Screening films that contain selenium by surface energy

Which of 10 films that contain selenium has a surface energy of 0.05 J/m², within 0.01 J/m²? You calculate the surface energy for one candidate at a time with CHGNet 0.3.0 in the chgnet package.

We start from known values. The next table gives the mean nearest-neighbour distance of each candidate from earlier work.

| candidate | crystal structure | film | mean nearest-neighbour distance (Å) |
|---|---|---|---|
| Sc2SeC(11-20) | R-3m | 3.5 Å | 2.3138 |
| Cs2Se(001) | Pnma | 10.7 Å | 3.4810 |
| Cd6TeSe2S3(10-10) | P31m | 19.5 Å | 2.5896 |
| Ge2TeSe(010) | Cm | 10.1 Å | 2.6758 |
| SnPbTeSe(11-20) | R3m | 4.4 Å | 2.8217 |
| Zn2SeS(11-20) | R3m | 5.8 Å | 2.3399 |
| SnSe(110) | rock salt | 8.4 Å | 2.8393 |
| SnPb4Te4Se(100) | Imm2 | 4.6 Å | 2.9633 |
| CrSe(10-10) | NiAs type | 13.1 Å | 2.6280 |
| InCuSe2(110) | I-42d | 8.3 Å | 2.4403 |

We pick candidates with a simple rule that holds for films that contain selenium: a larger mean nearest-neighbour distance usually comes with a lower surface energy. Ge2TeSe(010) comes first, with a surface energy of 0.15 J/m². To bring the value down, you take SnPbTeSe(11-20), with a larger mean nearest-neighbour distance (2.8217 Å), and obtain 0.11 J/m². A linear estimate from the last two results points to a mean nearest-neighbour distance near 3.0405 Å. The closest remaining candidate is SnPb4Te4Se(100) (2.9633 Å), which yields 0.13 J/m². The rule of thumb fails for SnPb4Te4Se(100), whose result lies further from the target. Other factors besides the mean nearest-neighbour distance matter, and the search continues. Since the value exceeds the target, Cs2Se(001) comes next, with a larger mean nearest-neighbour distance of 3.4810 Å. It gives 0.05 J/m². The value is close enough to 0.05 J/m², so this crystal is the answer.